## Selection of a crystal from crystals that contain lead for a set formation energy

Among 12 crystals that contain lead, a crystal with a formation energy of −2.173 eV/atom, to within 0.100 eV/atom, was sought. Candidates were calculated one after another with LDA, using VASP. The table below gives the volume per atom of every candidate, as known from previous calculations.

| candidate | structure | volume per atom (Å³) |
|---|---|---|
| Sr2SnPbO6 | Fm-3m | 14.1 |
| Ba3Sr3SnPbO2 | P-4m2 | 28.5 |
| Mg2PbSbBr3 | P4/mmm | 28.3 |
| ZrTiPb2S2O4 | I4mm | 16.8 |
| Si2Pb3C | I-4m2 | 25.1 |
| CsPbHBr2 | P4/mmm | 30.7 |
| Mg2PbPBr3 | P4/mmm | 25.4 |
| Sr2GePbO6 | Fm-3m | 12.8 |
| Mg3CdPb2O8 | R-3m | 12.3 |
| SnPbTeSe | I-4m2 | 29.2 |
| SiSnPb2 | P3m1 | 32.7 |
| SnPb5Se3S3 | Cm | 26.0 |

Earlier work on crystals that contain lead had shown a general tendency for a larger volume per atom to accompany a higher formation energy, and the search followed this tendency.

The search began with Mg2PbPBr3, which gave a formation energy of −1.000 eV/atom.

As the value exceeded the target, the next candidate was ZrTiPb2S2O4, whose volume per atom was smaller at 16.8 Å³. The result was −2.224 eV/atom.

The value agreed with the target of −2.173 eV/atom, so this crystal was taken as the one sought.